For MoTeSe (R3m), the biaxial strain in the (0001) plane is sought at which the in-plane stress equals 4.030 GPa to within 0.500 GPa. The in-plane stress is calculated with LDA using CP2K. It should be recorded that runs were possible at -2.4, -1.2, +1.2 and +2.4 % and at no other settings.

A first calculation was made at -1.2 %. It gave -2.372 GPa. Given that more stretching needs more tensile stress, a value that is too low indicates on which side the next setting should lie. Accordingly, +2.4 % was chosen and gave 4.223 GPa. This result falls within the accepted tolerance around the target of 4.030 GPa. No further setting was tested.